**Looking among films with (11-20) faces that contain oxygen for one with a given electron affinity**

The search covers 13 films with (11-20) faces that contain oxygen, looking for an electron affinity of 3.97 eV within 0.06 eV, and each candidate is calculated individually with LDA in SIESTA. Before these calculations, all structures had been relaxed with PBEsol. For each candidate, the band gap is known from previous calculations and is shown below.

\begin{tabular}{lrrr}
\hline
candidate & crystal structure & film & band gap (eV) \\
\hline
ScZnGaO4(11-20) & R3m & 8.2 Å & 2.642 \\
MgAlGaO4(11-20) & R3m & 6.3 Å & 2.545 \\
TaNbAg2O6(11-20) & R-3 & 8.2 Å & 1.647 \\
Al2O3(11-20) & R3m & 4.5 Å & 2.805 \\
InGaZnO4(11-20) & R3m & 6.6 Å & 1.651 \\
LiNbO3(11-20) & R3c & 7.7 Å & 2.585 \\
ZnCdO2(11-20) & P3m1 & 10.1 Å & 0.751 \\
MgZn2CdO4(11-20) & P3m1 & 8.3 Å & 1.235 \\
ZrZnO3(11-20) & R3c & 7.9 Å & 3.267 \\
AlGaHgO4(11-20) & R3m & 6.3 Å & 1.589 \\
LiTaO3(11-20) & R3c & 10.3 Å & 3.306 \\
MgGeO3(11-20) & R-3 & 7.4 Å & 2.518 \\
MgGaInO4(11-20) & R3m & 5.0 Å & 1.546 \\
\hline
\end{tabular}

In earlier results for films with (11-20) faces that contain oxygen, those with a larger band gap have mostly had a smaller electron affinity, and this guides the choice here. First up is AlGaHgO4(11-20), with a result of 5.07 eV. As the result lies above the target, the search continues with Al2O3(11-20), where the band gap is larger at 2.805 eV, and obtains 3.95 eV. This crystal fits the requirement, so no further candidates need to be checked.